I ran PET-OMat-S in UPET 0.3.1 to find the thickness of a film with (100) faces at which MgSiN2 (Pna2_1) reaches a mean nearest-neighbour distance of 1.790 Å. The tolerance was 0.002 Å. The settings available to me are 5.3, 7.9, 10.6 and 13.2 Å, and nothing in between.

Starting at 5.3 Å, I got 1.751 Å.

My first run sat at the very end of the available settings. Its value came out too low. So the search can only move in one direction. I ran 10.6 Å next. The result is 1.789 Å. That is within the tolerance, so the search stops here.